Here we look for the pressure at which the change in volume per atom of PbSe (rock salt) equals -8.7 %, within 0.4 %, based on PBEsol calculations in Quantum ESPRESSO. Runs are available only at the following settings: 2, 4, 6 and 8 GPa.

Starting at 4 GPa, the calculation gives -6.5 %.

Since the result lies above the target and one run says nothing about the trend, a second run is made at 6 GPa. It yields -8.9 %.

At 6 GPa the value is -8.9 %, which meets the target of -8.7 %. This took two runs in all.